We searched among 13 crystals of space group C2/m for one with a volume per atom of 20.082 Å³, within 0.600 Å³, calculating the volume per atom with PET-OMat-S+D3(BJ) in UPET for one candidate at a time. The mean atomic mass of each candidate is already known and is listed in the following table.

```
candidate,mean atomic mass (u)
NbBiCl8,59
SiGe3O8,31
Hf3Se2S4,91
BiSbSe3,114
ZrPtS4,69
InBiSe3,112
In2O3,56
Nb2O5,38
VSn4S10,56
ZrO2,41
Na4AlGaNi2F14,26
Ca2TiMn2O8,28
Zr2HfSiO8,43
```

Earlier results for crystals of space group C2/m link a higher mean atomic mass to a larger volume per atom in most cases, and this tendency served as a guide in choosing among them.

1. The search started with ZrO2, whose volume per atom comes out as 14.902 Å³.
2. This is below the target, so we turned to a crystal with a higher mean atomic mass, namely ZrPtS4 (69 u), which gives 20.143 Å³.

This candidate is accordingly the crystal in question, which brought the search to an end.